Among 10 films with (10-11) faces, we look for a minimum direct gap of 2.43 eV, allowing a tolerance of 0.06 eV. The minimum direct gap is computed with PBE in VASP 6.6.1, one candidate at a time. For each candidate, the mean nearest-neighbour distance from earlier calculations is given in the table below.

```
candidate,crystal structure,film,mean nearest-neighbour distance (Å)
BaAg2S2(10-11),P-3m1,13.5 Å,2.6486
Sb(10-11),R-3m,3.6 Å,2.9894
Ga2O3(10-11),R-3c,6.3 Å,1.8938
LiNbO3(10-11),R-3,8.7 Å,1.8903
MgAl2C2(10-11),P-3m1,10.5 Å,2.0840
CaZn2As2(10-11),P-3m1,6.4 Å,2.5459
NaSbO3(10-11),R-3,18.0 Å,2.0620
AlGaO3(10-11),R-3,4.1 Å,1.8507
ZnSnO3(10-11),R-3,8.8 Å,2.0096
BaCd2P2(10-11),P-3m1,10.3 Å,2.7571
```

In films with (10-11) faces, as earlier results show, those with a larger mean nearest-neighbour distance mostly have a smaller minimum direct gap. The search is directed accordingly. A first calculation for Sb(10-11) yields 0.27 eV. This is too low, so a crystal with a smaller mean nearest-neighbour distance comes next: MgAl2C2(10-11), whose mean nearest-neighbour distance is 2.0840 Å. It gives 1.77 eV. With the result below the target, we continue with LiNbO3(10-11), whose mean nearest-neighbour distance is smaller at 1.8903 Å. It gives 3.73 eV. A linear estimate from the last two results places the target near a mean nearest-neighbour distance of 2.0188 Å. The closest remaining candidate is ZnSnO3(10-11) (2.0096 Å), which yields 1.22 eV. A straight line through the last two results puts the target at a mean nearest-neighbour distance of about 1.9521 Å. Of the crystals left, Ga2O3(10-11) comes nearest, with 1.8938 Å, and gives 2.39 eV. The search thus ends with this crystal, which meets the target within the tolerance.